We look for a crystal with a minimum direct gap of 6.3 eV within 0.2 eV among 11 crystals that contain silicon. Each candidate gets its own LAK calculation in VASP. The calculations start from structures already relaxed with PBE.

The mean atomic mass is known beforehand for every candidate, as the table shows.

| candidate | mean atomic mass (u) |
|---|---|
| SiGe3 (P6_3mc) | 61 |
| TiSi3O8 (C2/m) | 22 |
| Si2PbN4 (I-42d) | 46 |
| LiSi2N3 (Cmc2_1) | 18 |
| SiO2 (rutile) | 20 |
| MgHfSi2O7 (C2) | 34 |
| SiGe (Pmma) | 50 |
| Si5GeC6 (P3m1) | 24 |
| TiSiC2 (R3m) | 25 |
| Mg3SiO5 (R3m) | 20 |
| MgSiO3 (C2/m) | 20 |

We let earlier results guide the choice: for crystals that contain silicon, the minimum direct gap is mostly smaller where the mean atomic mass is higher.

1. A first calculation for Si5GeC6 yields 4.0 eV.
2. The result falls short of the target. Next comes LiSi2N3, whose mean atomic mass is lower at 18 u, and it yields 6.6 eV.
3. The value lies above the target, so the next candidate has a higher mean atomic mass: SiO2 at 20 u, giving 6.2 eV.

That matches the target 6.3 eV within the tolerance, and the search stops at this crystal after three runs.